The aim is to find which of 10 crystals of space group I4/mmm that contain fluorine has a minimum direct gap of 7.786 eV within 0.200 eV. Calculations with r2SCAN in GPAW treat the candidates one after the other.

The table below lists the mean atomic mass, which we know in advance for all candidates.

```
candidate,mean atomic mass (u)
Na3ScI4F2,66
Ag5Cl4F,70
K2MgF4,25
Cs2SiCl2F4,49
Na3ScCl4F2,29
Na3ScBr4F2,47
ScAg3Cl4F2,55
In2CdF4,60
Ag5I4F,107
Cd4CF4,60
```

The choice of candidates follows a trend seen in earlier results for crystals of space group I4/mmm that contain fluorine. In these, a higher mean atomic mass usually comes with a smaller minimum direct gap.

For Na3ScCl4F2, the first candidate, the calculation gives 4.966 eV.

The value falls short of the target. We therefore choose K2MgF4, whose mean atomic mass is lower at 25 u, and obtain 7.667 eV.

The value matches the target of 7.786 eV within the tolerance, so this crystal ends the search after two runs.